# Screening films with (001) faces that contain tin for a target surface energy

Using PBEsol in VASP, we look for a crystal with a surface energy of 1.26 J/m², within 0.04 J/m², among 13 films with (001) faces that contain tin. The candidates are calculated one by one. We start from the mean nearest-neighbour distance of each candidate, which earlier calculations provide. The values are collected below.

```
candidate,crystal structure,film,mean nearest-neighbour distance (Å)
CuAgSn(001),I4/mmm,6.3 Å,2.68
ZnSnSb2(001),P-4m2,14.1 Å,2.87
ZrSnO4(001),I4_1/amd,6.9 Å,2.02
BaSn(001),Cmcm,9.5 Å,3.25
Ni2AuSn(001),Cmcm,8.6 Å,2.58
Ni3Ag2Sn2(001),C2/m,5.0 Å,2.50
Ni3Sn2Sb2(001),C2/m,10.2 Å,2.54
IrSn4(001),Ccce,9.5 Å,2.64
MnCu2Sn(001),Cmcm,4.3 Å,2.60
HfSnO4(001),P2_1/c,8.0 Å,2.00
AuPdSn6Bi2(001),P2,17.6 Å,2.81
CuAuSn(001),I4/mmm,6.4 Å,2.71
Cu2AuSn(001),Cmcm,6.6 Å,2.68
```

To choose the next candidate, we use a trend seen in earlier results for films with (001) faces that contain tin: those with a larger mean nearest-neighbour distance mostly have a lower surface energy. For MnCu2Sn(001), our first candidate, the calculation gives 1.17 J/m². The result is below the target. We therefore pick a crystal with a smaller mean nearest-neighbour distance, Ni3Sn2Sb2(001) (2.54 Å), and get 0.87 J/m². Unexpectedly, Ni3Sn2Sb2(001) lands further from the target than before. The mean nearest-neighbour distance alone does not decide the result. We keep searching. We need a higher result, which points to a smaller mean nearest-neighbour distance. ZrSnO4(001), with 2.02 Å, gives 2.03 J/m². Fitting a straight line through the last two results, the target lies near a mean nearest-neighbour distance of 2.37 Å. So we try Ni3Ag2Sn2(001), with a mean nearest-neighbour distance of 2.50 Å, and obtain 1.29 J/m². This lies within the tolerance of the target, so we have found our crystal.